For Be3Cd3Se5S (P3m1), I look for the biaxial strain in the (0001) plane at which the volume per atom comes to 22.1 Å³, within 0.1 Å³, using PBE in VASP. The available runs cover -4.5, -3, -1.5 and 0 %, with nothing in between.

I start at 0 % and get 22.7 Å³. The value so far is too high. Since stretching a crystal usually gives it more volume, I move to −3 %, which gives 21.7 Å³.

From the last two runs, a linear estimate gives about −1.8 %. The nearest available setting is −1.5 %, and there I get 22.2 Å³. That result is close enough to 22.1 Å³, and the search ends after three runs.